The volume per atom of Si13Ge (Cm) should come to 20.002 Å³, give or take 0.020 Å³. We vary the pressure and compute the volume per atom with Tersoff in LAMMPS 22 Jul 2025. We can only run the calculations at 0, 0.5, 1 and 1.5 GPa.

Starting at 0 GPa yields 20.203 Å³. So far the result is too high. We know that pressure lowers the volume per atom. This points to 0.5 GPa, which gives 20.099 Å³. A straight line through the last two runs reaches the target near 0.97 GPa. The closest available setting is 1 GPa, which gives 19.998 Å³. The value is close enough. The search ends after three runs.